Search over thickness of a film with (001) faces for a target mean nearest-neighbour distance in FeCo (Imma)

At which thickness of a film with (001) faces does the mean nearest-neighbour distance of FeCo (Imma) come to 2.4384 Å, within 0.0006 Å? This is determined by calculations with EAM in LAMMPS 22 Jul 2025. Calculations are restricted to the settings 4, 7.9, 11.9 and 15.9 Å.

The first run, at 11.9 Å, gives 2.4366 Å. This is too low, and the direction is not yet known. A second run at 4 Å gives 2.4273 Å. Moving the other way, to 15.9 Å, gives 2.4387 Å. This agrees with the target within tolerance, which ends the search.